We look for the strain along the line at right angles to a shortest lattice vector under uniaxial stress that brings the minimum direct gap of MoSeS (single layer) to 1.661 eV within 0.004 eV, calculating with PBE in FLEUR. All calculations start from structures that were relaxed earlier with PBEsol. Calculations are available only at the following settings: 0, +0.5, +1 and +2 %.

The first run, at 0 %, gives 1.703 eV. The value obtained at the extreme setting used first is too high. This leaves only the settings on one side to be examined, beginning with +0.5 %, for which the calculation gives 1.681 eV.

A straight line through the last two runs reaches the target at about +0.95 %. The nearest available setting is +1 %, which gives 1.661 eV. With this the target of 1.661 eV is met within the tolerance, and the search is complete.

All runs of this procedure are summarised in the following table, in chronological order.

```
strain (%)  minimum direct gap (eV)
0                             1.703
0.5                           1.681
1                             1.661
```